## Determination of the strain along [11-20] under uniaxial stress at which InN (wurtzite) attains a target bulk modulus

The aim is to find the strain along [11-20] under uniaxial stress at which the bulk modulus of InN (wurtzite) equals 130 GPa to within 1 GPa. Calculations were performed with PBEsol in Quantum ESPRESSO. Calculations are available only at 0, +1.2, +2.4 and +3.6 %.

The search starts at 0 %, with a result of 136 GPa. A value that is too high at the very end of the range leaves only the settings on one side to be tried, and the search accordingly moved to +1.2 %, where the result was 133 GPa. A straight line through the last two runs reaches the target at about +2.4 %. The nearest available setting is +2.4 %, which gives 130 GPa. This is within the tolerance, and the search ends after three runs.